## Finding the strain along [111] under uniaxial stress at which Ba2ZrPbO6 (Fm-3m) reaches a wanted transverse strain

Problem: at which strain along [111] under uniaxial stress does the transverse strain of Ba2ZrPbO6 (Fm-3m) reach -0.260 %, within 0.030 %? I answer this with WC calculations in GPAW. For the calculations, I am limited to -1, -0.5, +0.5 and +1 %.

My first calculation is at -1 %, and the result is 0.282 %. So far the value is too high. From physics, a crystal that is stretched in one direction usually shrinks across it. I therefore continue with +0.5 %, and the result is -0.139 %. The straight line through the last two runs crosses the target at about +0.93 %. I therefore calculate at +1 %, the nearest setting, which yields -0.277 %. I am now within the tolerance of the target and stop after three runs.

Here is the full list of runs, kept in the order I ran them.

```json
[
  {"strain (%)": -1, "transverse strain (%)": 0.282},
  {"strain (%)": 0.5, "transverse strain (%)": -0.139},
  {"strain (%)": 1, "transverse strain (%)": -0.277}
]
```